We look for a density of states near the Fermi level of 0.72 states/eV per atom, within 0.02 states/eV per atom, among 13 crystals that contain ruthenium. Each candidate is calculated in turn with HSE06 in the unnamed code. Before these calculations, the structures had been relaxed with r2SCAN.

Below, the candidates are listed with their known mean atomic masses.

```
candidate    structure  mean atomic mass (u)
TaCuRu2        Heusler                   112
IrRu            P4/nmm                   147
ZrTaNbRu3         P4mm                   111
Sc3Al3Ga2Ru      P-62m                    51
Ru4W              I4/m                   118
HfNbRu2N4         P3m1                    66
Al5CoRu4        P4/mmm                    60
IrRuWMo           Pmmm                   143
Al3RhRu2          Cmmm                    64
Al3PtRu2          Cmmm                    80
Al3NiIrRu         P3m1                    72
RhRu           WC type                   102
IrRu              R-3m                   147
```

For crystals that contain ruthenium, earlier results suggest that mean atomic mass and density of states near the Fermi level rise together: a higher mean atomic mass usually means a higher density of states near the Fermi level. This is how the candidates are chosen.

We start with Al5CoRu4. Its density of states near the Fermi level comes out as 0.50 states/eV per atom.

The result is too low. We move to a crystal with a higher mean atomic mass, Al3PtRu2 (80 u), which gives 0.16 states/eV per atom.

The result for Al3PtRu2 moved away from the target, against the rule of thumb. So mean atomic mass alone does not settle it, and the search goes on. Since the value lies below the target, we take IrRu (P4/nmm), whose mean atomic mass is higher at 147 u. Its result is 0.71 states/eV per atom.

This crystal is the one that was looked for, so the search stops here.